## Setting the volume per atom of AuSn8Sb (C222) by biaxial strain in the (001) plane

The aim here is to find the biaxial strain in the (001) plane at which AuSn8Sb (C222) has a volume per atom of 27.470 Å³, give or take 0.030 Å³. Each run uses PBEsol in SIESTA. Runs can be done only at -1.5, -0.75, 0, +0.75 and +1.5 %, and at no other settings.

We start at -0.75 %, which gives 27.126 Å³. So far the result is too low, and stretching a crystal usually gives it more volume. That points to 0 %, and the run there gives 27.300 Å³. By a linear estimate from the last two points, the target sits at about +0.73 %. The run at +0.75 %, the closest available, gives 27.473 Å³. This is close enough to 27.470 Å³, and the search ends.